We search among 9 crystals that contain tantalum for one with a volume per atom of 18.1 Å³ within 0.6 Å³, computing one candidate at a time with PBE in VASP 6.6.1. The mean atomic mass is already known for every candidate. The table lists it:

```
candidate          mean atomic mass (u)
Ta3N (Cu3Au type)                139.21
TaH3 (Im-3)                       45.99
Ti3TaSi8 (C222)                   45.77
Ta2SiI2 (P4/mmm)                 128.76
TaHO2 (P-6m2)                     53.49
TaWSi4 (P4/mmm)                   79.52
La2Ta (R-3m)                     152.92
TaTl (P6/mmm)                    192.66
TaTlH4 (P4/mmm)                   64.89
```

Earlier results indicate that, among crystals that contain tantalum, the volume per atom is mostly larger when the mean atomic mass is higher. We let this guide the search.

The search opens with La2Ta. Its volume per atom is 32.0 Å³.

Too high. Next comes TaHO2, with a lower mean atomic mass of 53.49 u. We obtain 10.3 Å³.

A linear estimate from the last two results places the target near a mean atomic mass of 89.23 u. We take TaWSi4, the closest remaining candidate at 79.52 u, and obtain 14.2 Å³.

This is too low, so we take a crystal with a higher mean atomic mass next: Ta2SiI2, whose mean atomic mass is 128.76 u. It gives 26.5 Å³.

After four runs, we stop the search. Judging from the results and the rule that guides the search, the wanted crystal has a mean atomic mass between 79.52 u and 128.76 u. No remaining candidate has a mean atomic mass in this interval. Of the computed crystals, TaWSi4 comes closest, with 14.2 Å³.